## The band gap of crystals of three elements and the search for a target value

The aim was to find, among 10 crystals of three elements, a crystal with a band gap of 1.680 eV within 0.200 eV. Calculations used DD-RSH-CAM in VASP, one candidate after another. We took the structures from earlier relaxations with r2SCAN+D3(BJ). Below, the candidates are listed with their known mean atomic mass.

```
candidate        mean atomic mass (u)
CSO (R3m)                          20
In4SeS3 (P1)                       79
GaInS2 (C2/m)                      62
H4C8N (P-1)                         9
Bi2Te2Se (R-3m)                   150
ZnH6C2 (P2_1/c)                    11
PtSnS4 (P2/m)                      74
SbTeI (P3m1)                      125
In4Se3S (P1)                       91
Pt3SnS8 (P-3m1)                    80
```

We guided the choice by a trend seen in earlier results for crystals of three elements. Those with a higher mean atomic mass mostly show a smaller band gap.

The first calculation, for SbTeI, gives 1.226 eV. The value is too low. The next candidate, In4Se3S, has a lower mean atomic mass of 91 u and gives 1.760 eV. The result is within the tolerance, so the search ends with this crystal after two runs.